Among 13 films with (100) faces, which one has an ionisation energy of 5.0 eV, within 0.1 eV? I find out with PBE+D3 calculations in CP2K, one crystal at a time. The crystal structures come from an earlier relaxation with PBE.

Before starting, I list the band gap of the candidates, which earlier calculations have already provided.

```
candidate        crystal structure    film  band gap (eV)
Mg5CdO6(100)                  C2/m   9.2 Å            1.0
InHO2(100)                  Pmn2_1  13.3 Å            1.5
GaIn4As3P2(100)               Imm2   6.4 Å            0.5
Si2CN4(100)                   Aea2   5.5 Å            3.6
SnO2(100)                     I4/m  16.2 Å            0.6
CaH2(100)                     Pnma   5.9 Å            3.3
Na2BiSbO4(100)                  C2   5.9 Å            2.1
Ga2In3P5(100)                I-4m2   6.1 Å            0.5
CuAgAs2S2(100)              Pmn2_1   5.8 Å            1.1
GeO2(100)                     Pbcn   8.8 Å            1.6
Mg3Zn2O5(100)                 C2/m   8.7 Å            0.0
MgSnO2(100)                 P4/nmm   6.2 Å            1.8
SnSiO4(100)                P-42_1m   4.5 Å            2.6
```

In earlier results for films with (100) faces, the band gap and the ionisation energy mostly rise together: a larger band gap usually means a higher ionisation energy. I let this guide the search.

The first candidate is Mg3Zn2O5(100), and its ionisation energy comes out as 4.2 eV. Too low. The next candidate should have a larger band gap, so I pick SnO2(100) (0.6 eV), which gives 7.5 eV. This is too high, so I take a crystal with a smaller band gap next: GaIn4As3P2(100), whose band gap is 0.5 eV. It gives 5.0 eV. This is the crystal I was looking for, so the search ends after three runs.